Among 14 crystals of space group Pmm2 that contain palladium, we look for a density of 8.842 g/cm³ within 0.200 g/cm³, running PBE calculations in Quantum ESPRESSO for one candidate at a time.

For every candidate, the mean atomic mass is known in advance. The table lists it.

```
candidate	mean atomic mass (u)
MnCoNiPd	70
PdPtS2	91
PdIrSi2	89
Fe3CoNi5Pd3	70
Mn2Ni6Pd3Pt	81
MnCoPdPt	104
CoNiPd2	83
FeNiCuPd	71
MnCoCuPd	71
NiPdSiGe	66
Co2Ni6Pd3Pt	82
FeCoNiPd	70
FeNiPdPt	104
Ni2PdPt	105
```

Among crystals of space group Pmm2 that contain palladium, a higher mean atomic mass mostly goes with a higher density, according to earlier results. The search uses this to pick candidates.

1. For FeNiCuPd, the first candidate, we get 9.289 g/cm³.
2. We are above the target and move to a lower mean atomic mass: NiPdSiGe, at 66 u, yields 7.884 g/cm³.
3. The last value lies below the target, so the next candidate needs a higher mean atomic mass. We choose MnCoNiPd (70 u), which gives 9.028 g/cm³.

This crystal meets the criterion, and the search closes.